Here it is shown how the pressure can be found at which the lattice parameter a of Sr2PtS2O2 (Imm2) equals 4.07 Å to within 0.01 Å. Each run is a calculation with PBE in GPAW. It should be kept in mind that runs are possible at 0, 3, 6 and 9 GPa and at no other settings.

The first run is made at 0 GPa, and a value of 4.13 Å is obtained.

A value that is too high has been obtained. As pressure usually shortens the lattice parameters, the next run is made at 6 GPa. This run yields 4.03 Å.

If a straight line is drawn through the last two results, the target is reached at about 3.6 GPa. The run is made at the nearest available setting, 3 GPa, and gives 4.07 Å.

This is within the tolerance, so the search is complete.